For IrBi2 (P2_1/c), we search for the thickness of a film with (010) faces that brings the surface energy to 0.92 J/m², allowing a deviation of 0.01 J/m². All runs use PBEsol in GPAW with local orbitals. Only the following settings are available for runs: 3.4, 6.8, 10.2 and 13.6 Å.

A first calculation at 10.2 Å yields 1.00 J/m². The value is above the target. With only one run we do not yet know the direction, so we try 13.6 Å and obtain 1.02 J/m².

Since the value moved the wrong way, the next setting is 3.4 Å, on the other side. The result is 0.93 J/m². Since this is within the tolerance, the search is finished after three runs.

The following table gathers each run mentioned above, arranged in the order in which it was made.

| thickness (Å) | surface energy (J/m²) |
|---|---|
| 10.2 | 1.00 |
| 13.6 | 1.02 |
| 3.4 | 0.93 |